For AlN (wurtzite), the thickness of a film with (10-10) faces is sought at which the electron affinity equals 3.195 eV within a tolerance of 0.008 eV. The electron affinity is calculated with PBEsol using GPAW. All calculations used structures that had previously been relaxed with PBE. Calculations are available only at 5.4, 8.1, 10.9 and 13.6 Å.

A first calculation at 8.1 Å yields 3.165 eV. Since the result falls short of the target and the direction of the dependence is not yet known, a further run follows at 10.9 Å. The result there is 3.081 eV.

As the last step increased the deviation from the target, the direction is reversed. The calculation at 5.4 Å yields 3.190 eV. The result meets the target of 3.195 eV within the tolerance, so the search stops after three runs.